## The longitudinal speed of sound of BN (wurtzite) as a function of biaxial strain in the (11-20) plane

The aim was to find the biaxial strain in the (11-20) plane at which BN (wurtzite) has a longitudinal speed of sound of 16.42 km/s, to within 0.04 km/s, using PBEsol calculations in Quantum ESPRESSO. The available runs are restricted to -1.6, -0.8, 0, +0.8 and +1.6 %, and intermediate settings were not computed.

The first run, at 0 %, gives 16.07 km/s. This is too low, and since one run does not show which way to go, we made a second run at -0.8 %, which gives 16.24 km/s. By a linear estimate from the last two results the target lies near -1.65 %, so the next run was at -1.6 %, the closest available, giving 16.41 km/s. That is close enough to the target, 16.42 km/s, and the search stops here after three runs.